Matching a required electron affinity of WTe2 (single layer) through the strain along a shortest lattice vector under uniaxial stress

I wanted to know at which strain along a shortest lattice vector under uniaxial stress the electron affinity of WTe2 (single layer) would come to 3.553 eV, within 0.020 eV. This was worked out with PBE calculations in CP2K. For this question, the available settings were -3, -1.5, 0, +1.5 and +3 %, and each run used one of these values.

I started at -3 %, which gave 3.361 eV. With the first result too low at the outermost setting, only one direction was left to search. I then ran -1.5 %, and it gave 3.449 eV. A straight line through the last two runs reached the target at about +0.3 %. The nearest available setting was 0 %, which gave 3.540 eV. This result was close enough to the target of 3.553 eV, and the search was stopped after three runs.